**MgSe (rock salt): matching a target shortest interatomic distance by adjusting the uniaxial strain along z**

For MgSe (rock salt), we look for the uniaxial strain along z at which the shortest interatomic distance comes to 2.733 Å within 0.004 Å. All runs use r2SCAN and are done in the unnamed plane-wave code. Runs can be done at -3, -2.5, -2, -1.5, -1, -0.5 and 0 %, but not at any setting in between or beyond.

We start at -1 % and get 2.709 Å. Physics helps here: stretching a crystal usually moves its atoms apart. As the current value is too low, we move to -0.5 %. The result is 2.723 Å. Drawing a straight line through the last two points puts the target near -0.14 %, so we run at 0 %, the closest setting available, and get 2.736 Å. That is close enough to the target of 2.733 Å, so the search ends after three runs.

All runs from this study are collected in the following table, from first to last.

| strain (%) | shortest distance (Å) |
|---|---|
| -1 | 2.709 |
| -0.5 | 2.723 |
| 0 | 2.736 |